At which biaxial strain in the (0001) plane does the effective hole mass of Mo2Te3Se (P3m1) come to 2.219 mₑ, to within 0.070 mₑ? Calculations with PBE+D3(BJ) in VASP are used to answer this. Calculations are available only at the following settings: -1.5, -0.75, 0, +0.75 and +1.5 %.

At 0 %, the initial calculation yields 1.716 mₑ. As the result falls short of the target and the direction of change is not yet known, a further run follows at -0.75 %, giving 2.202 mₑ. With this result inside the tolerance, the search is complete after two runs.